**Which of the crystals that contain gallium has the minimum direct gap we need**

Among 11 crystals that contain gallium, the aim was to find one whose minimum direct gap is 2.3 eV, give or take 0.1 eV. Each candidate was calculated in turn with SCAN+rVV10, using VASP 6.6.1.

The mean atomic mass of each candidate, which was already available, is shown in the table that follows.

\begin{tabular}{lr}
\hline
candidate & mean atomic mass (u) \\
\hline
Ga2S3 (Cc) & 47 \\
AlGaSe2 (I4/mcm) & 64 \\
AlGaTlP3 (P3m1) & 66 \\
GaInS3 (Cmc2\_1) & 56 \\
AlGaInP3 (P3m1) & 51 \\
AgGaS2 (I-42d) & 60 \\
Ga4InSb4P (I-4) & 91 \\
GaSe (P-6m2) & 74 \\
Al2GaAs3 (Imm2) & 58 \\
Al2GaSb3 (Imm2) & 81 \\
Al5GaAs6 (P-4m2) & 55 \\
\hline
\end{tabular}

I chose candidates with one trend in mind: in earlier results for crystals that contain gallium, those with a higher mean atomic mass tend to have a smaller minimum direct gap. First up was Al2GaAs3, at 1.8 eV. That is too low, so the next candidate had a lower mean atomic mass: Ga2S3, at 47 u. It gave 2.3 eV. This crystal fits the target, so no further candidates needed checking.